This search covers 10 point defects in crystals that contain silicon. The target is a maximum gap near the Fermi level of 2.2 eV, within 0.1 eV, calculated with PBEsol in VASP 6.6.1 for one candidate at a time.

Values of distance to the site's neighbours from prior calculations are available for all candidates:

\begin{tabular}{lrrr}
\hline
candidate & crystal structure & defect & mean distance to neighbours (Å) \\
\hline
Si5SnC6 & R3 & N-doped, cell of 48 atoms & 1.952 \\
CsRbSiAs2 & Ima2 & Se-doped, cell of 30 atoms & 2.512 \\
Si3N4 & P6\_3/m & Bi-doped, cell of 28 atoms & 2.116 \\
RuSi & P2\_13 & Al-doped, cell of 32 atoms & 2.708 \\
SiGeN2O & Cm & P-doped, cell of 30 atoms & 2.215 \\
Si2GeO6 & C2 & V-doped, cell of 36 atoms & 1.776 \\
SiO2 & C222\_1 & 12.5\% As & 2.339 \\
Si7SnC8 & R3m & 4.17\% N & 2.018 \\
SrSi6N8 & Imm2 & 6.25\% C & 1.783 \\
Ti3Si3N8 & P-6 & Sb-doped, cell of 28 atoms & 2.019 \\
\hline
\end{tabular}

Earlier results for point defects in crystals that contain silicon show that those with a larger distance to the site's neighbours mostly have a smaller maximum gap near the Fermi level. This guides the choice of candidates.

The calculation for Si7SnC8 with 4.17% N, the first candidate, gives a maximum gap near the Fermi level of 1.0 eV.

As the value is below the target, V-doped Si2GeO6 is tried next, having a smaller distance to the site's neighbours (1.776 Å). It yields 3.3 eV.

The last two results, joined by a straight line, point to a distance to the site's neighbours near 1.892 Å. The closest remaining candidate, N-doped Si5SnC6 (1.952 Å), gives 2.3 eV.

With the target at 2.2 eV, this result is close enough, and the search concludes with this crystal.